Goal: an effective electron mass of 0.489 mₑ, within 0.050 mₑ, among 12 crystals of space group Cc. Candidates are calculated singly with PBE in GPAW 26.7.0.

Before the search, the minimum direct gap of each candidate is known from previous calculations, as listed below.

```
candidate,minimum direct gap (eV)
SiSnN2O,2.32
BiSbSe3,0.99
AlAgSeS,1.44
In2Se3,0.62
InP3O9,4.42
YInTe3,0.63
AlAgTeSe,1.01
Ga3AsP2,1.00
Hf2SiN4,2.42
SiGeSnS6,1.86
AlInO3,2.33
BaLiB3S6,2.90
```

The choice of candidate rests on a trend from earlier results for crystals of space group Cc. Those with a larger minimum direct gap mostly show a larger effective electron mass.

We start with InP3O9 and obtain 0.628 mₑ. The value exceeds the target. A crystal with a smaller minimum direct gap is next, BaLiB3S6 with 2.90 eV, and it gives 1.496 mₑ. The result for BaLiB3S6 moved away from the target, against the rule of thumb. So the minimum direct gap is not all that counts, and the search goes on. As the result exceeds the target, the next candidate should have a smaller minimum direct gap. YInTe3, with 0.63 eV, yields 0.521 mₑ. This is the crystal sought. It was found after three runs.